### Setting the volume per atom of Cd4PbSeS4 (I-4m2) by varying the biaxial strain in the (100) plane

For Cd4PbSeS4 (I-4m2), we look for the biaxial strain in the (100) plane that brings the volume per atom to 28.64 Å³, within 0.08 Å³. The runs are done with SevenNet-l3i5+D3(BJ) in SevenNet. Runs can only be done at -3, -1.5, 0, +1.5 and +3 %. Nothing in between is available.

The search begins at 0 %, with a result of 27.84 Å³.

We know that stretching a crystal usually gives it more volume. With the value so far too low, the next setting to try is +1.5 %. It gives 28.25 Å³.

Joining the last two results by a straight line gives about +2.9 % for the target. At +3 %, the nearest setting, the result is 28.65 Å³.

This lies within the tolerance, and the search ends.